**Data for Al2Cu2TeS3 (C2): minimum direct gap against biaxial strain in the (100) plane**

Sought: the biaxial strain in the (100) plane that gives Al2Cu2TeS3 (C2) a minimum direct gap of 1.30 eV, within 0.01 eV. All runs were made with LDA in SIESTA 5.4.2. No settings other than 0, +0.75, +1.5 and +2.25 % were considered in the calculations.

The first run, at +1.5 %, gives 1.26 eV.

The result lies below the target. To find the direction, a second run is performed at 0 %, which yields 1.35 eV.

The last two runs, joined by a straight line, place the target at about +0.83 %. At +0.75 %, the nearest setting available, 1.30 eV is obtained.

The deviation from the target is within the tolerance. The search was therefore closed.